We have 11 crystals that contain aluminium. We want one whose minimum direct gap is 4.730 eV, give or take 0.300 eV. The minimum direct gap comes from HSE06@PBE calculations in GPAW, one crystal after another. The structures used here come from an earlier relaxation with LDA.

We already have the mean atomic mass for all candidates. They are listed here.

| candidate | structure | mean atomic mass (u) |
|---|---|---|
| Al5InSb6 | P31m | 81.7 |
| GaAlN2 | Pmc2_1 | 31.2 |
| Al3AsP2 | I-4m2 | 36.3 |
| Al4AsP3 | Pmm2 | 34.5 |
| Al2Ga3InN6 | Cm | 38.5 |
| Al2O3 | R-3 | 20.4 |
| AlGa2In2As5 | Cm | 77.1 |
| AlB2N3 | P6_3mc | 15.1 |
| Al2O3 | R-3c | 20.4 |
| LiAlSe2 | R-3m | 48.0 |
| AlGa5AsP5 | Cm | 50.4 |

In crystals that contain aluminium, mean atomic mass and minimum direct gap mostly move in opposite directions: a higher mean atomic mass goes with a smaller minimum direct gap. Earlier results show this, and we use it here.

We calculate Al5InSb6 first. It gives 1.498 eV.

Since the result is too low, we choose a crystal with a lower mean atomic mass. This is AlGa5AsP5, at 50.4 u. Its result is 1.628 eV.

Too low. We move to a lower mean atomic mass and pick Al2O3 (R-3), whose mean atomic mass is 20.4 u. This gives 8.048 eV.

A straight line through the last two results puts the target at a mean atomic mass of about 35.9 u. Of the remaining candidates, Al3AsP2 comes nearest (36.3 u). It gives 2.571 eV.

A straight line through the last two results reaches the target at a mean atomic mass near 30.0 u. The closest candidate still left is GaAlN2 (31.2 u), which gives 4.562 eV.

So this is the crystal we were looking for.